Finding a crystal with a chosen formation energy among crystals of four elements

To find which of 12 crystals of four elements has a formation energy of -2.766 eV/atom within 0.100 eV/atom, candidates are calculated one at a time with PBE in VASP.

The following values of volume per atom come from earlier calculations on the candidates.

```
candidate,volume per atom (Å³)
Ti4P2IBr (P-6m2),17.97
La2V3SiGe4 (Ibam),19.36
Cd2CuGeO4 (Cm),14.69
GeSn2Pb4C (Pm),28.21
ZrTiGe2O6 (P4/mmm),12.99
Y3BePS4 (P-43m),22.52
HfTi2GeO8 (P2/m),10.95
Sc2Ga3BN6 (Cm),11.43
TiAlCoMo (F-43m),14.50
Cs2Mg3SeN2 (P6/mmm),33.59
La2LuAlO6 (P3m1),14.21
NaRu2BiO6 (R3),12.02
```

Among crystals of four elements, a larger volume per atom has mostly gone with a higher formation energy in earlier results, and the search uses this as a guide. The calculation for TiAlCoMo, the first candidate, gives -0.035 eV/atom. To bring the value down, a crystal with a smaller volume per atom is chosen: HfTi2GeO8, at 10.95 Å³. It gives -2.781 eV/atom. That matches the target of -2.766 eV/atom, and the search stops with this crystal.